### Finding the biaxial strain in the (111) plane that sets the shear modulus of BN (zinc blende)

This search looks for the biaxial strain in the (111) plane at which BN (zinc blende) has a shear modulus of 396.54 GPa, within 1.00 GPa. Each run uses PBEsol in Quantum ESPRESSO. Runs are available only at -1, -0.5, 0, +0.5 and +1 %.

Run one is at 0 % and gives 390.02 GPa. The value is below the target. The direction is not yet known. A second run at +1 % gives 377.26 GPa. A straight line through the last two runs reaches the target at about −0.51 %. The nearest available setting is −0.5 %. It gives 396.41 GPa. The value 396.41 GPa at −0.5 % lies within the tolerance. The target of 396.54 GPa is reached.